Search among 11 films that contain zinc for an ionisation energy of 6.032 eV (tolerance 0.040 eV). Each candidate run separately, PBEsol in GPAW 26.7.0.

Earlier calculations give the following mean nearest-neighbour distance for the candidates.

\begin{tabular}{lrrr}
\hline
candidate & crystal structure & film & mean nearest-neighbour distance (Å) \\
\hline
Na4ZnCdS4(001) & I222 & 10.9 Å & 2.5469 \\
Zn2BeS3(11-20) & P3m1 & 5.5 Å & 2.1577 \\
Zn4Te2SeS(11-20) & P3m1 & 8.2 Å & 2.4154 \\
ZnCd3Te4(010) & Cm & 6.8 Å & 2.6800 \\
Zn2CdTe2Se(11-20) & P3m1 & 6.4 Å & 2.5286 \\
ZnCd2Te3(100) & I-4m2 & 4.5 Å & 2.6521 \\
ZnSnTe3(11-20) & R3m & 6.3 Å & 2.6885 \\
Zn2SeS(010) & Cm & 7.8 Å & 2.3057 \\
Zn5Te4Se(100) & Imm2 & 8.5 Å & 2.5134 \\
ZnS(110) & zinc blende & 5.7 Å & 2.2675 \\
MgZnSe2(110) & I-42d & 8.2 Å & 2.4305 \\
\hline
\end{tabular}

Among films that contain zinc, those with a larger mean nearest-neighbour distance have mostly had a lower ionisation energy in earlier results, so the search uses mean nearest-neighbour distance as a guide.

Began with Zn2BeS3(11-20), which gives 6.197 eV. Above target. The next candidate, ZnS(110), has a larger mean nearest-neighbour distance of 2.2675 Å and returns 5.992 eV. That meets the target of 6.032 eV, so this crystal is the one looked for. Stopped after two runs.